### A search over films with (010) faces for a set density of states near the Fermi level

Exercise: which of 11 films with (010) faces has a density of states near the Fermi level of 0.59 states/eV per atom, within 0.03 states/eV per atom? The density of states near the Fermi level is calculated with PBEsol in Quantum ESPRESSO 7.5, one candidate at a time. We already know the mean nearest-neighbour distance of every candidate from earlier calculations. The values are as follows.

```json
[
  {"candidate": "BaSr(010)", "crystal structure": "Cmmm", "film": "13.4 Å", "mean nearest-neighbour distance (Å)": 4.080},
  {"candidate": "Ni2SiGe(010)", "crystal structure": "P2_1/m", "film": "3.4 Å", "mean nearest-neighbour distance (Å)": 2.237},
  {"candidate": "PtIr(010)", "crystal structure": "–", "film": "8 Å, Ir at the surface", "mean nearest-neighbour distance (Å)": 2.653},
  {"candidate": "Ta3NbC4(010)", "crystal structure": "C2/m", "film": "7.9 Å", "mean nearest-neighbour distance (Å)": 2.138},
  {"candidate": "ZrTiSi2(010)", "crystal structure": "Pmc2_1", "film": "10.3 Å", "mean nearest-neighbour distance (Å)": 2.505},
  {"candidate": "Co2W2BP(010)", "crystal structure": "Pmn2_1", "film": "11.7 Å", "mean nearest-neighbour distance (Å)": 2.212},
  {"candidate": "HfTaSi(010)", "crystal structure": "Ima2", "film": "9.5 Å", "mean nearest-neighbour distance (Å)": 2.610},
  {"candidate": "HfTiV2S4(010)", "crystal structure": "–", "film": "12 Å, Hf at the surface", "mean nearest-neighbour distance (Å)": 2.355},
  {"candidate": "TiMo(010)", "crystal structure": "–", "film": "9 Å, Ti at the surface", "mean nearest-neighbour distance (Å)": 2.642},
  {"candidate": "HfTiNbN3(010)", "crystal structure": "Imm2", "film": "4.4 Å", "mean nearest-neighbour distance (Å)": 2.134},
  {"candidate": "TiO(010)", "crystal structure": "C2/m", "film": "8.3 Å", "mean nearest-neighbour distance (Å)": 2.000}
]
```

Earlier results for films with (010) faces show that those with a larger mean nearest-neighbour distance mostly have a higher density of states near the Fermi level. We use this to choose the next candidate.

For Ta3NbC4(010), the first candidate, we get 0.50 states/eV per atom. We are too low. A crystal with a larger mean nearest-neighbour distance should help. HfTiV2S4(010) has 2.355 Å and gives 0.67 states/eV per atom. By a linear estimate, the target needs a mean nearest-neighbour distance of about 2.253 Å. The nearest crystal left is Ni2SiGe(010), with 2.237 Å. Its value is 0.61 states/eV per atom. The search ends here, since this crystal is the one we looked for.